## Picking one of the crystals of space group Pmm2 by its Young's modulus

There are 9 crystals of space group Pmm2 to choose from. The target is a Young's modulus of 172.4 GPa, with a tolerance of 6.0 GPa. The candidates are calculated one after another with SevenNet-0 in SevenNet.

The next table shows one value per candidate. It is the volume per atom, taken from earlier calculations.

```
candidate    volume per atom (Å³)
In2CuAg4Au                 18.246
CaMgAsCl                   25.239
MgZnHg2Te4                 34.346
Co2Ni2PdPt3                13.418
CoNi2Pt                    12.155
Ba2SrZr3O9                 15.224
BaHf2SnO6                  14.764
BaSn2PbO6                  14.536
Al3BAs2P2                  19.431
```

Among crystals of space group Pmm2, a larger volume per atom mostly goes with a lower Young's modulus. This is known from earlier results. It helps us choose the next candidate. The first crystal to be calculated is BaSn2PbO6. It gives 182.2 GPa. This is too high. The next choice is BaHf2SnO6, which has a larger volume per atom of 14.764 Å³. Its result is 170.6 GPa. The result lies within the tolerance. This crystal is the answer, found after two runs.